I sought the biaxial strain in the (001) plane at which the strain normal to the plane of La2AlRuO6 (I4/m) reaches −0.46 % within 0.10 %, using SevenNet-0 calculations in SevenNet 0.13.0. Calculations can be carried out only at the following settings: -1, -0.5, +0.5 and +1 %.

The first run, at −1 %, gave 1.01 %. The value obtained so far was too high. Since a crystal that is stretched in a plane usually gets thinner across it, I chose +0.5 % as the next setting, which gave −0.52 %. The result agrees with the target within the tolerance, and the search was complete after two runs.